Finding the share of Zn replaced by Mg at which Zn4SeS3 (Pmm2) reaches a target density

Calculations with PET-OMat-S in UPET are used to find the share of Zn replaced by Mg that brings the density of Zn4SeS3 (Pmm2) to 3.1 g/cm³, within 0.1 g/cm³. Calculations can be done at 0, 25, 50 and 75 % and at no other setting.

Starting at 50 %, the result is 3.3 g/cm³. The value is too high. Since a single run does not show the direction, a second one follows at 0 % and gives 4.3 g/cm³. Moving the other way, since the last step led away from the target, the next run at 75 % gives 2.8 g/cm³. The search ends without a setting within the tolerance. Between 50 % and 75 %, which are adjacent, the result crosses 3.1 g/cm³, and 50 % comes closest with 3.3 g/cm³. Interpolating linearly between them gives roughly 60 %.

The runs discussed so far appear in the table below, in chronological order.

| share replaced (%) | density (g/cm³) |
|---|---|
| 50 | 3.3 |
| 0 | 4.3 |
| 75 | 2.8 |